The aim is to find which of 14 crystals of space group I-4m2 has a formation energy of -1.4443 eV/atom within 0.1000 eV/atom. Calculations with PBEsol in Quantum ESPRESSO 7.5 treat the candidates one after the other.

For each candidate, the mean nearest-neighbour distance is known from earlier calculations, as the following table shows.

```
candidate   mean nearest-neighbour distance (Å)
LiLaV2O7                                  1.900
TiMoC                                     2.032
GaSb2AsP2                                 2.519
YTaSi2O8                                  1.717
TiSiC                                     1.936
PdSiGe                                    2.596
CsTlOs4O12                                2.025
Hg5Te3Se2                                 2.738
Mg3Be2Se4S                                2.380
Zr4CN2                                    2.245
GeBiAsTe4                                 2.930
Fe2CoNi                                   2.453
NbInO4                                    2.002
LaTaSi2O8                                 1.740
```

For crystals of space group I-4m2, a larger mean nearest-neighbour distance mostly goes with a higher formation energy in earlier results. We use this trend to choose the next candidate. The search begins with Mg3Be2Se4S, which yields -1.0181 eV/atom. The result lies above the target, which points to Zr4CN2 with its smaller mean nearest-neighbour distance of 2.245 Å. It yields -1.4153 eV/atom. This crystal fulfils the criterion, which concludes the search.